Uniaxial strain along z required for a target shortest interatomic distance in TiO2 (rutile)

Target: a shortest interatomic distance of 1.966 Å for TiO2 (rutile), within 0.001 Å. Variable: uniaxial strain along z. Method: PBEsol in the unnamed plane-wave code. The available settings are limited to 0, +0.6, +1.2, +1.8, +2.4 and +3 %.

The first run, at 0 %, gives 1.942 Å.

The value is too low. Since stretching a crystal usually moves its atoms apart, the next setting is +0.6 %, which gives 1.948 Å.

By a linear estimate the target lies at about +2.40 %. The next run is at the nearest available setting, +2.4 %: 1.965 Å.

The target was 1.966 Å. This result is within tolerance, and the search stops here.